Task: among 13 films with (100) faces, find one with an electron affinity of 3.76 eV ± 0.07 eV. Candidates are calculated one by one with PBEsol in VASP.

Values of band gap for the candidates are known from earlier calculations and are given in the following table.

```
candidate        crystal structure    film  band gap (eV)
Zn5TeSeS3(100)                Imm2   5.9 Å           1.35
Cd2PbS3(100)                  Imm2   8.4 Å           1.77
GaInAs2(100)                Pmn2_1   6.2 Å           0.45
GaIn4Sb5(100)                 Imm2   9.1 Å           0.67
Ga2AsN(100)                 Pmn2_1   3.6 Å           1.97
TiSiO4(100)                   Cmmm   9.4 Å           0.70
NaNO2(100)                    Imm2   3.5 Å           2.80
LiGaO2(100)                 Pna2_1   8.1 Å           1.99
CuAgS(100)                    Cmcm   7.8 Å           1.46
Na2MgCl4(100)                 Pbam  10.3 Å           3.93
KCuS2(100)                    Cmcm  13.5 Å           0.31
CdAg2SiTe4(100)              I-42m  12.5 Å           0.81
TiSnO4(100)                  I-4m2   7.7 Å           2.73
```

Previous results show that, for films with (100) faces, the band gaps and electron affinities mostly move in opposite directions: a larger band gap goes with a smaller electron affinity. The choice was made accordingly. First run, GaIn4Sb5(100): electron affinity 3.90 eV. This is too high, so a crystal with a larger band gap is taken next: CdAg2SiTe4(100), with 0.81 eV. It gives 4.63 eV. Contrary to expectation, CdAg2SiTe4(100) lies further from the target. So the band gap alone does not decide the outcome, and the search goes on. Since the result is too high, Ga2AsN(100) follows, its band gap being larger at 1.97 eV. It gives 3.56 eV. The target corresponds, by a straight line through the two latest results, to a band gap of about 1.75 eV. Cd2PbS3(100) is closest at 1.77 eV. It gives 3.34 eV. Cd2PbS3(100) does not follow the rule of thumb: its result moved away from the target. Factors besides the band gap matter. Search continued. To raise the value, Zn5TeSeS3(100) is calculated (band gap 1.35 eV, smaller): 3.76 eV. This crystal is the one sought, and the search ends here.